A target volume per atom of 10.058 Å³, with a tolerance of 0.005 Å³, is set for Zr2SiGeO8 (I-4). The required strain along [100] under uniaxial stress is located by calculations with PET-OMAD-S in UPET 0.3.1. Runs are possible only at the following settings: -3, -2, -1 and 0 %.

The first run, at 0 %, gives 10.088 Å³. The value obtained so far is too high. Since stretching a crystal usually gives it more volume, -1 % was run next, and 10.055 Å³ was obtained. The result is close enough to 10.058 Å³, so the search is ended. In total, two runs were made.